At which strain along [110] under uniaxial stress does the density of MgCu4Sn (F-43m) come to 7.76 g/cm³, within 0.01 g/cm³? Calculations with r2SCAN, carried out in VASP, are used to answer this. A run may be performed at each of the settings -2, -1, 0, +1 and +2 %, but at no other setting.

Starting at 0 %, the calculation gives 7.72 g/cm³. It is known that stretching a crystal usually lowers its density. As the value so far is too low, the next setting lies on the side this indicates, and the run at -1 % gives 7.76 g/cm³. The result agrees with the target of 7.76 g/cm³ within the tolerance, so the search is complete after two runs.